Finding the biaxial strain in the (0001) plane that gives Si2Ge3Sn (P3m1) a chosen density

We want to know the biaxial strain in the (0001) plane at which Si2Ge3Sn (P3m1) has a density of 4.417 g/cm³, to within 0.004 g/cm³. The runs below were done with GFN1-xTB in tblite 0.8.0. Keep in mind that runs exist for -0.5, 0, +0.5 and +1 % only.

The first run, at +1 %, gives 4.359 g/cm³. We know that stretching a crystal usually lowers its density. With the value too low, the next run uses 0 % and gives 4.419 g/cm³. That is close enough to the target of 4.417 g/cm³, and the search ends after two runs.